### Picking one of the crystals of space group P2/m by its maximum zone-centre phonon frequency without LO shift

Which of 9 crystals of space group P2/m has a maximum zone-centre phonon frequency without LO shift of 1216.91 cm⁻¹, within 30.00 cm⁻¹? To find out, we calculate the maximum zone-centre phonon frequency without LO shift for one candidate after another with PBEsol in VASP 6.6.1.

We start from the mean nearest-neighbour distance of each candidate, which earlier calculations provide, as shown in the following table.

| candidate | mean nearest-neighbour distance (Å) |
|---|---|
| CaScBiTe2Se2 | 2.81 |
| Si3SnO8 | 1.81 |
| CaMgZn4As4 | 2.57 |
| PtSnSe4 | 2.57 |
| Y3Sc2AlN6 | 2.26 |
| Y2GaInN4 | 2.29 |
| NaLiO4 | 1.62 |
| Cd4SiSnO8 | 2.04 |
| Ta5Nb | 2.83 |

Since earlier results for crystals of space group P2/m show that those with a larger mean nearest-neighbour distance mostly have a lower maximum zone-centre phonon frequency without LO shift, we let the mean nearest-neighbour distance guide which candidate comes next.

The first candidate is Y3Sc2AlN6, and its maximum zone-centre phonon frequency without LO shift comes out as 631.12 cm⁻¹. Because the result is too low, we choose NaLiO4 next, whose mean nearest-neighbour distance of 1.62 Å is smaller. Its value is 1197.90 cm⁻¹. This is the crystal we were looking for, so the search ends here, after two runs.